The target is a Debye temperature of 275.9 K ± 3.0 K for SrS (rock salt). The required share of S replaced by Se is found from PBEsol runs in VASP. The accessible settings are restricted to 0, 25, 50, 75 and 100 %.

We begin at 75 % and obtain 281.5 K.

Too high, but the trend is not yet known. A second run at 100 % yields 267.1 K. No setting meets the target of 275.9 K. It lies between the results for the neighbours 75 % and 100 %, both outside tolerance. 75 % comes closest, at 281.5 K, and a straight line between the two gives about 85 %.